To find a crystal among 11 crystals that contain zirconium whose density of states near the Fermi level equals 0.77 states/eV per atom within 0.02 states/eV per atom, we calculated the density of states near the Fermi level candidate by candidate using PBEsol in GPAW. For each candidate, the volume per atom obtained in earlier calculations is given in the table below.

```json
[
  {"candidate": "Zr3Cu4Si2 (P-62m)", "volume per atom (Å³)": 15.12},
  {"candidate": "ZrCrN2 (P-6m2)", "volume per atom (Å³)": 9.92},
  {"candidate": "Zr4Cu4HgGe (Cmmm)", "volume per atom (Å³)": 16.71},
  {"candidate": "Zr2VC3 (P-3m1)", "volume per atom (Å³)": 11.34},
  {"candidate": "ZrMoSiC (R3m)", "volume per atom (Å³)": 14.19},
  {"candidate": "LiZr (P4/nmm)", "volume per atom (Å³)": 20.90},
  {"candidate": "Zr2ZnAl2Ni (C2/m)", "volume per atom (Å³)": 16.47},
  {"candidate": "ZrHfC2 (I4_1/amd)", "volume per atom (Å³)": 12.49},
  {"candidate": "Zr2TiTaSi4 (Pm)", "volume per atom (Å³)": 16.00},
  {"candidate": "ZrHgH6 (R-3m)", "volume per atom (Å³)": 8.21},
  {"candidate": "ZrNbC2 (Pmmn)", "volume per atom (Å³)": 11.76}
]
```

Earlier results for crystals that contain zirconium link a larger volume per atom to a higher density of states near the Fermi level in most cases, and this tendency served as a guide in choosing among them. For the first candidate, ZrHfC2, we obtain a density of states near the Fermi level of 0.14 states/eV per atom. As the value lies below the target, the search continued with LiZr, which has a larger volume per atom of 20.90 Å³ and gives 0.88 states/eV per atom. The value exceeds the target, and we therefore selected Zr2ZnAl2Ni, whose volume per atom of 16.47 Å³ is smaller. Its calculation gives 0.74 states/eV per atom. A straight line through the last two results puts the target at a volume per atom of about 17.42 Å³. Of the candidates left, Zr4Cu4HgGe comes nearest, with 16.71 Å³. It gives 0.78 states/eV per atom. With agreement within the tolerance, this crystal is the one sought, found after four runs.